Target: an electron affinity of 3.45 eV for PbSe (single layer), within 0.01 eV, set by biaxial strain in its plane. Runs use optB88-vdW in SIESTA 5.4.2. Settings other than -1.2, 0, +1.2 and +2.4 % are not available.

A first run at 0 % yields 3.32 eV.

This is too low, and one run does not show which way to go, so a second run follows at +2.4 %. It gives 3.45 eV. The result is within the tolerance, so the search stops here, after two runs.